Tuning the lattice parameter a of Pd3Pt2Ge2Sn3 (P3m1) by pressure

The target is a lattice parameter a of 4.064 Å for Pd3Pt2Ge2Sn3 (P3m1), with a tolerance of 0.003 Å. The setting varied is pressure, and each point is calculated with r2SCAN in VASP 6.6.1. The accessible settings are limited to 0, 2, 4 and 6 GPa.

A first calculation at 4 GPa returns 4.042 Å. The value so far is too low. Since pressure usually shortens the lattice parameters, the next run uses 2 GPa, which gives 4.062 Å. With the result this close to 4.064 Å, within the tolerance, no further runs are needed. The search took two runs.